The task: find one of 15 crystals that contain gallium whose mean nearest-neighbour distance is 1.9215 Å, within 0.0300 Å. We calculate candidates one by one with PBEsol in VASP.

The mean atomic mass needs no new calculation. The table shows it for each candidate.

\begin{tabular}{lr}
\hline
candidate & mean atomic mass (u) \\
\hline
Al2Ga3InAs6 (P3m1) & 69 \\
Sc5GaAs6 (P4/mmm) & 62 \\
Al4Ga4SbP7 (Pm) & 45 \\
ScGa2In3N6 (C2/m) & 51 \\
Ga2CuAuS4 (I-4) & 66 \\
AlGa2N3 (Imm2) & 35 \\
Sc2AlGaO6 (P-6m2) & 28 \\
Al2Ga2Bi3As (Fmm2) & 112 \\
AlGa2In3P6 (C2) & 58 \\
Lu6AlGaO12 (R-3) & 67 \\
YSc2GaN4 (C2/m) & 38 \\
Ga3InP4 (I-42m) & 56 \\
Al4GaAs5 (R3m) & 55 \\
GaIn7Sb8 (P-4m2) & 115 \\
Ga2SbP3 (Imm2) & 59 \\
\hline
\end{tabular}

Earlier data on crystals that contain gallium show a trend. Those with a higher mean atomic mass mostly also have a larger mean nearest-neighbour distance. We let this trend guide the search.

1. First we calculate Ga3InP4. We get 2.3770 Å.
2. Too high. Sc2AlGaO6 has a lower mean atomic mass, 28 u. Its result is 1.9389 Å.

This is the crystal we are looking for, so the search ends.